**Data on Si2CO6 (C222): minimum direct gap versus pressure**

This section follows a search for the pressure that brings the minimum direct gap of Si2CO6 (C222) to 6.711 eV, with a tolerance of 0.004 eV, based on r2SCAN+rVV10 runs in VASP. Each structure entered these calculations after a prior relaxation with PBEsol. Runs are available at 0, 2.5, 5 and 7.5 GPa and at no other settings, which means the setting in question can only be one of these.

The initial run is made at 0 GPa and gives 6.619 eV. With the first run placed at an extreme setting and its result too low, the remaining choices all lay on one side of it. The search therefore continued with 2.5 GPa, and the result there was 6.663 eV. From a straight line through the last two runs, the target should be reached at about 5.2 GPa. The next run is therefore made at 5 GPa, the nearest setting available, and gives 6.692 eV. A straight line through the last two runs reaches the target at about 6.6 GPa, so the nearest available setting, 7.5 GPa, is taken next and gives 6.708 eV. This satisfies the tolerance, and the search is complete.